**Selecting among films that contain tellurium by electron affinity**

Among 17 films that contain tellurium, one is to be found whose electron affinity equals 3.869 eV within a tolerance of 0.040 eV. The candidates are calculated one after another, with LDA in CP2K. All structures used here had been relaxed beforehand, with PBEsol.

The band gap of each candidate is known from earlier calculations and is listed in the table below.

| candidate | crystal structure | film | band gap (eV) |
|---|---|---|---|
| InCuTe2(110) | I-42d | 8.7 Å | 0.7 |
| SnTe(001) | rock salt | 9.4 Å | 0.2 |
| Pb5Te2Se3(100) | C2/m | 12.7 Å | 0.9 |
| Ge5Te2Se2S(010) | Cm | 8.0 Å | 0.7 |
| Pb5Te2Se2S(010) | R3m | 8.8 Å | 0.9 |
| InTlTe2(101) | I4/mcm | 8.1 Å | 0.8 |
| MnHgTeSe(11-20) | P3m1 | 8.8 Å | 0.2 |
| Cd3HgTe4(010) | Cm | 6.9 Å | 1.7 |
| Ge4SnTe3Se2(010) | Cm | 4.1 Å | 0.6 |
| Sn2TeSe(11-20) | R-3m | 4.3 Å | 1.0 |
| Zn3Hg2TeS4(11-20) | – | 8 Å, Te at the surface | 1.5 |
| GaInTeS(100) | Pmn2_1 | 8.2 Å | 0.4 |
| Zn2TeS(11-20) | P3m1 | 6.1 Å | 2.1 |
| Ge3SnTe2Se2(010) | Cm | 6.2 Å | 0.5 |
| Ge5Te4S(010) | Cm | 6.1 Å | 0.5 |
| Pb5Te2S3(11-20) | R-3m | 8.6 Å | 1.0 |
| Ge3TeSeS(010) | Cm | 4.0 Å | 1.0 |

Among films that contain tellurium, a larger band gap has mostly been found to go with a smaller electron affinity. The choice of candidates is guided accordingly.

The first candidate chosen is InCuTe2(110). Its electron affinity is calculated as 4.114 eV. The value lies above the target. A candidate with a larger band gap is therefore needed, and Sn2TeSe(11-20), with 1.0 eV, is calculated, giving 4.030 eV. A straight-line estimate gives a band gap of approximately 1.6 eV for the target. Of the candidates left, Cd3HgTe4(010) lies nearest, at 1.7 eV, and a value of 3.850 eV is found. The crystal sought has thus been found, after three runs.